Among 9 point defects in crystals that contain aluminium, I wanted one with a substitution energy of 1.641 eV, to within 0.040 eV. The substitution energy was calculated with PBE+D3(BJ) in the unnamed plane-wave code for one candidate at a time. The change in volume per atom of each candidate is already known from earlier calculations, and I list it in the table below.

| candidate | crystal structure | defect | change in volume (%) |
|---|---|---|---|
| Al4TeSeS2 | P3m1 | Ge-doped, cell of 32 atoms | −1.19 |
| Al3Tl3TeSe5 | Cm | Ti-doped, cell of 36 atoms | −0.67 |
| Al4Se3S | P3m1 | Ge-doped, cell of 32 atoms | −1.22 |
| Al3Ga5Se8 | P3m1 | Cd-doped, cell of 64 atoms | 0.05 |
| Al8Se7S | Cm | Pb-doped, cell of 32 atoms | 1.23 |
| AlGaIn2Se3S | P3m1 | Ge-doped, cell of 32 atoms | 1.16 |
| NaAlTe2 | Amm2 | As-doped, cell of 36 atoms | −1.59 |
| Al8Se5S3 | Pm | Ge-doped, cell of 32 atoms | −1.11 |
| Al2SeS | P-6m2 | P-doped, cell of 72 atoms | −0.38 |

For point defects in crystals that contain aluminium, earlier results point to a pattern: a larger change in volume per atom usually comes with a higher substitution energy. That is what I went by here.

The search starts at Cd-doped Al3Ga5Se8, whose substitution energy is 1.173 eV. Since the result is below the target, I picked Ge-doped AlGaIn2Se3S, with a larger change in volume per atom of 1.16 %. Its result is 1.648 eV. That is close enough to 1.641 eV, so the search ends with this crystal.